For ZrCuSiAs (P4/nmm), the task is to locate the biaxial strain in the (001) plane that gives a mean nearest-neighbour distance of 2.56 Å, with a tolerance of 0.01 Å. The runs are done with r2SCAN in VASP. The calculations can only be run at the following settings: -2, -1, 0, +1 and +2 %.

A first calculation at +1 % yields 2.60 Å.
Our current result is too high. We know from physics that stretching a crystal usually moves its atoms apart. This points to 0 % as the next setting, and the calculation gives 2.59 Å.
Drawing a straight line through the last two results, we expect the target near -3.0 %. We run the closest available setting, -2 %, and obtain 2.56 Å.
This agrees with the target within the tolerance, which concludes the search.